The aim is a mean nearest-neighbour distance of 2.3915 Å (tolerance 0.0003 Å) for MoS2 (single layer), to be reached by adjusting the share of Mo replaced by W. All runs are carried out with GPAW 26.7.0 at the PBEsol level. No settings other than 0, 25, 50, 75 and 100 % are available for runs.

The first run, at 25 %, gives 2.3921 Å.

As the result is too high and a single run does not indicate the direction, a second calculation is performed at 0 %, yielding 2.3914 Å.

Agreement with the target within the tolerance is reached, and the search is closed, two runs having been made.